Control of the lattice parameter a of CuPt (R-3m) by the pressure

At which pressure does the lattice parameter a of CuPt (R-3m) reach 2.710 Å, within 0.001 Å? r2SCAN calculations in VASP answer this. Calculations are available only at the following settings: 0, 1.5, 3 and 6 GPa.

The first run, at 0 GPa, gives 2.715 Å.

It is known that pressure usually shortens the lattice parameters. As the value is too high, the search moves to 3 GPa and obtains 2.704 Å.

The last two runs, joined by a straight line, meet the target at about 1.4 GPa. The run at 1.5 GPa, the nearest available, gives 2.709 Å.

This is within the tolerance, which ends the search after three runs.